I wanted to find the biaxial strain in the (100) plane at which SiGeN2O (Cm) has a band gap of 3.42 eV (tolerance 0.01 eV), so I ran CP2K with PBE at several settings. The settings available to me are -2.4, -1.6, -0.8 and 0 %, and nothing in between.

Starting at -2.4 %, I got a value of 3.48 eV. The value from my first run was too high, and that run had used the last setting available in that direction. That left one side only, so I tried -0.8 % and got 3.35 eV. The last two runs, joined by a straight line, point to about -1.66 %. I went with -1.6 %, the closest I could do, which gave 3.42 eV. That falls within the tolerance, so I did not need further runs. It took three runs in all.